Which value of the biaxial strain in the (001) plane gives Mg2GeSnN4 (Pc) the wanted minimum direct gap

We sought the biaxial strain in the (001) plane at which the minimum direct gap of Mg2GeSnN4 (Pc) reaches 1.80 eV, within 0.01 eV. The minimum direct gap was calculated with PBE in SIESTA. Before these calculations, the structures were relaxed with PBEsol. Only -1, 0, +1 and +2 % are available as settings for the runs.

The run at 0 % gives 1.92 eV. Since the result is too high, we tried +2 % to see the trend. It gives 1.80 eV. The search stops here, since the result matches 1.80 eV within the tolerance.